Among 15 crystals of space group Amm2, the search looks for a volume per atom of 8.420 Å³, within 0.800 Å³. Each candidate is calculated in turn with PBE in Quantum ESPRESSO. Each candidate's mean atomic mass is known beforehand, as listed below.

| candidate | mean atomic mass (u) |
|---|---|
| ZrTi7N4 | 40.19 |
| Al3GaSbAs2P | 56.66 |
| Al4SbAs3 | 56.81 |
| Cs2Sn2Br3Cl3 | 84.93 |
| Ti2TaCo3Ge3 | 74.60 |
| NbW | 138.37 |
| CoWSi | 90.29 |
| La2CdPb | 149.36 |
| AlIn3Sb2P2 | 84.61 |
| Ga4SbP3 | 61.70 |
| Ga3InAsN3 | 55.12 |
| SiGe4Sn3 | 84.34 |
| NaLaTi2O6 | 35.36 |
| ZnBe3O4 | 19.55 |
| ScPb2BiO6 | 76.43 |

Guide for crystals of space group Amm2, from earlier results: a higher mean atomic mass mostly comes with a larger volume per atom.

First: NbW, with a volume per atom of 16.954 Å³. That is too high, so a crystal with a lower mean atomic mass is next: CoWSi, at 90.29 u. It gives 12.358 Å³. A linear estimate gives a mean atomic mass of about 49.09 u. The closest remaining candidate is Ga3InAsN3, at 55.12 u, with 15.440 Å³. Ga3InAsN3 goes the wrong way despite its mean atomic mass. Other factors count too, and the search continues. Because the last result is too high, we move to NaLaTi2O6, whose mean atomic mass of 35.36 u is lower. The calculation yields 11.981 Å³. Above the target. A lower mean atomic mass is tried with ZnBe3O4 (19.55 u), which gives 8.634 Å³. With this result the search is complete: this crystal meets 8.420 Å³.